We look for the pressure at which AlB7N8 (P-6m2) has a volume per atom of 9.71 Å³, within 0.07 Å³, and run PBE+D3(BJ) calculations in VASP 6.6.1 to find it. A run is possible at 0, 1, 2 and 3 GPa, and at no setting in between or beyond.

At 0 GPa, the first calculation yields 9.91 Å³.

The current value is too high, and pressure lowers the volume per atom. The search therefore continues with 1 GPa, where it finds 9.58 Å³. Between 0 GPa and 1 GPa the result passes the target of 9.71 Å³, but both values stay outside the tolerance and no further setting is available. The best result is 9.58 Å³, at 1 GPa. A straight line through the two results reaches the target at about 0.6 GPa.